Which crystal has an entropy at 298 K of 11.84 J/(K·mol of atoms), within 1.00 J/(K·mol of atoms)? There are 10 crystals that contain calcium to choose from. We calculate the entropy at 298 K for one at a time, with PBEsol in Quantum ESPRESSO 7.5.

We start from the mean atomic mass, which is known for all candidates:

```
candidate   structure  mean atomic mass (u)
CaZnC2O6          R-3                 22.55
CaZnSbF        P4/nmm                 61.55
SrCaO2         P4/mmm                 39.92
Ca2AsI           R-3m                 70.49
CaTl3      Cu3Au type                163.30
CaPb           P4/mmm                123.64
CaSi2        I4_1/amd                 32.08
SrCaS2         P4/mmm                 47.95
SrCa3Te4        Pm-3m                 89.78
CaH2             Pnma                 14.03
```

What do earlier results tell us? For crystals that contain calcium, the entropy at 298 K is mostly higher when the mean atomic mass is higher. We pick candidates with this in mind. First we calculate CaTl3. This gives 54.62 J/(K·mol of atoms). The value exceeds the target. Next is CaH2, with a lower mean atomic mass, namely 14.03 u. The calculation gives 11.72 J/(K·mol of atoms). This crystal meets the target of 11.84 J/(K·mol of atoms). We stop after two runs.